At which biaxial strain in the (0001) plane does the minimum direct gap of Ga3InSe3S (P3m1) reach 0.209 eV, within 0.020 eV? I answer this with rev-vdW-DF2 calculations in VASP. Available settings: -1, 0, +1 and +2 %. Calculations at other settings are not possible.

The first run, at 0 %, gives 0.464 eV. The value is above the target. To find the direction, I run a second point at +1 %, which gives 0.304 eV. From a straight line through the last two points, the target lies at roughly +1.6 %. I use +2 % and get 0.214 eV. This meets the target within the tolerance, which ends the search after three runs.